I search 17 crystals that contain ruthenium for a density of states near the Fermi level of 0.58 states/eV per atom, within 0.04 states/eV per atom. Each candidate gets its own vdW-DF-cx calculation in SIESTA. I relaxed the crystal structures beforehand with PBE, a different method from the one behind these values.

The table below lists the mean atomic mass of each candidate, which is already known.

| candidate | structure | mean atomic mass (u) |
|---|---|---|
| La2VRuO6 | P4/mmm | 52.58 |
| KLaRu2S6 | P4/mmm | 57.25 |
| Al2NiRu | P4/mmm | 53.43 |
| RuBiO3 | R3c | 71.61 |
| RuSnPb2O6 | Pmm2 | 73.02 |
| SrRu2PbO6 | I-42m | 59.30 |
| Co5NiRu | Cm | 64.92 |
| CoRu2 | CdI2 type | 87.02 |
| TaCoIrRu | Pmmm | 133.29 |
| KLaRu2Se6 | P4/mmm | 85.40 |
| KLaRu2O6 | P4/mmm | 47.61 |
| K2RuMoO6 | P4/mmm | 37.12 |
| PtRu2 | CdI2 type | 132.41 |
| SrRuO3 | I4/mcm | 47.34 |
| Ba2VRuO6 | P4/mmm | 52.27 |
| Sr2RuSnO6 | I4/m | 49.10 |
| IrRu2 | C2/m | 131.45 |

For crystals that contain ruthenium, earlier results show the mean atomic mass and the density of states near the Fermi level mostly rising together. I use this to pick the next candidate.

1. For KLaRu2O6, the first candidate, the density of states near the Fermi level comes out at 0.73 states/eV per atom.
2. The value is too high. Next is K2RuMoO6, with a lower mean atomic mass of 37.12 u, and it gives 0.35 states/eV per atom.
3. A straight line through the last two results puts the target at a mean atomic mass of about 43.47 u. Of the crystals left, SrRuO3 comes nearest (47.34 u), and it gives 0.58 states/eV per atom.

This meets the target 0.58 states/eV per atom within the tolerance, and the search ends with this crystal.